At which pressure does the mean nearest-neighbour distance of TaRuPb2O6 (P4/mmm) reach 2.1014 Å, within 0.0020 Å? I ran TPSS calculations in VASP to find out. Calculations were possible at 0, 5, 10 and 15 GPa, and at no other settings.

Run 1 at 0 GPa comes out at 2.1296 Å. Pressure usually brings the atoms closer together. Given that the value is too high, 5 GPa is the sensible next setting, and it gives 2.1148 Å. A linear estimate gives about 9.5 GPa. The closest available setting is 10 GPa, with 2.1014 Å. Close enough to the target of 2.1014 Å. Done after three runs.